For AgCl (rock salt), the share of Ag replaced by Mg is to be found at which the maximum gap near the Fermi level comes to 1.10 eV ± 0.01 eV. Each setting is calculated with PBE+D3(BJ) in SIESTA 5.4.2. The structures used here had been relaxed beforehand with a different method, r2SCAN. Within this protocol, a run can be made at each of 0, 6.25, 12.5 and 25 %, and at no setting outside this list.

We begin at 25 %, which yields 0.79 eV. The starting setting was the most extreme one available, and the value it produced was too low. It follows that the answer must lie among the settings on one side only. The next step therefore takes 12.5 %, with the result 1.04 eV. The change was in the right sense but too small. A run further along, at 0 %, returns 1.13 eV. A straight line through the last two runs reaches the target at about 4.2 %. The nearest available setting is 6.25 %, which gives 1.10 eV. This value satisfies the tolerance, so the protocol stops at this point.